### Search over biaxial strain in the (001) plane for a target volume per atom in FeO (rock salt)

Using VASP with PBEsol, we look for the biaxial strain in the (001) plane at which the volume per atom of FeO (rock salt) comes to 9.69 Å³, to within 0.01 Å³. Sampling is restricted to -1, -0.5, 0, +0.5 and +1 %, with nothing in between.

At 0 %, the first run gives 9.59 Å³. It is known that stretching a crystal usually gives it more volume. With the current value too low, that points to +1 %, and the run there gives 9.68 Å³. The target of 9.69 Å³ is met within the tolerance, and the search is complete after two runs.